**Biaxial strain in the (001) plane as a means of setting the density of HgSe (zinc blende)**

Using VASP with PBEsol, we determine the biaxial strain in the (001) plane at which the density of HgSe (zinc blende) comes to 8.04 g/cm³, allowing a tolerance of 0.01 g/cm³. Runs are limited to -1.2, 0, +1.2 and +2.4 %, and no intermediate settings are available.

The first run, at 0 %, gives 8.00 g/cm³.

Physically, stretching a crystal usually lowers its density. As the value so far is too low, the next run was made with −1.2 %, which yields 8.05 g/cm³.

The deviation from the target is now within the tolerance. In all, two runs were made.